The goal is a Fermi velocity of 11.88 ×10⁵ m/s for In2Au (antifluorite), with a tolerance of 0.03 ×10⁵ m/s, and the setting we vary is the pressure. Each run is a WC calculation in SIESTA. Runs exist for 0, 2, 4 and 8 GPa. Those are the only settings we can pick from.

Our first setting is 0 GPa, and it gives 11.70 ×10⁵ m/s.

So the opening run was at the edge of the range, and it gave too low a value. There is no room to go further out, which means every remaining candidate is on one side. We take 4 GPa next and get 11.87 ×10⁵ m/s. That is within the tolerance, so the search ends here, after two runs.